The question in this part is which of 13 crystals of space group I-42m has a transverse speed of sound of 1.46 km/s, within 0.20 km/s, where the transverse speed of sound is calculated for one candidate at a time with PBEsol in Quantum ESPRESSO. The following table summarises the volume per atom of each candidate as known from earlier calculations.

```
candidate,volume per atom (Å³)
Li2ZnSnS4,20.739
Li3NbO8,10.499
Cs3NbO8,18.438
Rb3TaO8,16.469
ZnAg2SnS4,22.172
MgZn2CdO4,12.768
GaAl3N4,10.694
Al2GaBN4,9.363
CaCu2SnSe4,25.246
Cu2HgSiSe4,22.040
Cu2HgSiS4,18.754
Cu2HgI4,31.597
Rb2KTaO8,15.895
```

For crystals of space group I-42m, earlier results indicate that a larger volume per atom usually goes together with a lower transverse speed of sound. This helped in deciding which candidate to try. The search begins with Li2ZnSnS4, for which the calculation gives 2.40 km/s. The result is too high, which points to a larger volume per atom. The next candidate is therefore CaCu2SnSe4, with a volume per atom of 25.246 Å³, and it gives 1.36 km/s. That is within the tolerance, which identifies this crystal as the one being searched for.